Here's a search for the thickness of a film with (001) faces at which Hf3C2N (Immm) has a density of states near the Fermi level of 0.60 states/eV per atom (tolerance 0.02 states/eV per atom). All runs are PBE, done in SIESTA. The crystal structures were relaxed beforehand with a different method, PBEsol. Only 4.9, 9.7, 14.6 and 19.4 Å are available as settings for the runs, so intermediate values can't be checked directly.

The first run, at 19.4 Å, gives 0.25 states/eV per atom. Since the first run used an extreme setting and its value was too low, the search can only move one way from there. The next run, with 14.6 Å, gave 0.35 states/eV per atom. Still not there, though the change went the right way. The next run, at 9.7 Å, gives 0.40 states/eV per atom. That was a step in the right direction but too small. At 4.9 Å, further on, the result is 0.61 states/eV per atom. That sits within the tolerance of the target, so no further runs are needed. Total: four runs.

For reference, this table lists every run from above in the order they were done.

| thickness (Å) | DOS within 0.2 eV of the Fermi level (states/eV per atom) |
|---|---|
| 19.4 | 0.25 |
| 14.6 | 0.35 |
| 9.7 | 0.40 |
| 4.9 | 0.61 |